**Which of the films that contain gallium has the wanted electron affinity**

Target: an electron affinity of 4.6 eV, within 0.1 eV. The candidates are 13 films that contain gallium. We run PBEsol calculations in Quantum ESPRESSO 7.5, one crystal after another. We already have band gaps for all candidates from earlier calculations. They are listed below.

| candidate | crystal structure | film | band gap (eV) |
|---|---|---|---|
| GaBN2(11-20) | P3m1 | 4.3 Å | 1.5 |
| GaAlN2(100) | Pca2_1 | 5.4 Å | 2.2 |
| ZnGaPS(11-20) | R3m | 5.7 Å | 1.1 |
| Ga3InSbAs3(010) | Cm | 6.3 Å | 0.2 |
| Al2Ga2InP5(100) | I-4m2 | 3.9 Å | 1.7 |
| ZnGaTlO4(11-20) | R3m | 8.5 Å | 0.5 |
| AlGa4AsP4(100) | Imm2 | 5.8 Å | 0.2 |
| Ga2InAs2P(100) | I-4m2 | 4.0 Å | 1.1 |
| GaInP2(110) | I-42d | 4.0 Å | 1.8 |
| Ga3As2N(100) | Imm2 | 5.6 Å | 0.6 |
| Y2ScGaN4(11-20) | – | 8 Å, Ga at the surface | 1.4 |
| AlGaAsN(11-20) | R3m | 7.0 Å | 0.8 |
| Ga2In3As5(11-20) | R3m | 4.2 Å | 1.5 |

For films that contain gallium, earlier results link band gap and electron affinity. As the band gap rises, the electron affinity usually falls. The choice follows that link.

For Ga2In3As5(11-20), the first candidate, we get 3.7 eV. Since the value is too low, we look for a smaller band gap. AlGaAsN(11-20) has 0.8 eV. It gives 4.1 eV. The value falls short. ZnGaTlO4(11-20) has a smaller band gap, namely 0.5 eV. We calculate it and get 5.4 eV. Drawing a straight line through the last two results gives a band gap of about 0.7 eV. We pick Ga3As2N(100), whose band gap of 0.6 eV is closest. It gives 4.6 eV. This crystal meets the target of 4.6 eV within the tolerance. We stop here, after four runs.